## Target lattice parameter c of AgSiB (P6_3/mmc): determination of the pressure

Target: a lattice parameter c of 8.10 Å for AgSiB (P6_3/mmc), within 0.02 Å, set by pressure. Runs use PBE in CP2K 2026.2. The choice of setting is restricted to 0, 2.5, 5, 7.5 and 10 GPa.

The search begins at 0 GPa, giving 8.50 Å. Because pressure usually shortens the lattice parameters, a value that is too high calls for a move to 2.5 GPa. That setting gives 8.35 Å.

By a straight line through the last two results, the target lies at about 6.7 GPa. Run at the nearest setting, 7.5 GPa: 8.13 Å. The last step fell short in the right direction, so 10 GPa, further on, comes next: 8.04 Å. The search ends without a match. Settings 7.5 GPa and 10 GPa are neighbours whose results bracket 8.10 Å, yet both fall outside the tolerance. Closest is 7.5 GPa, at 8.13 Å, and a straight line between the two results meets the target near 8.3 GPa.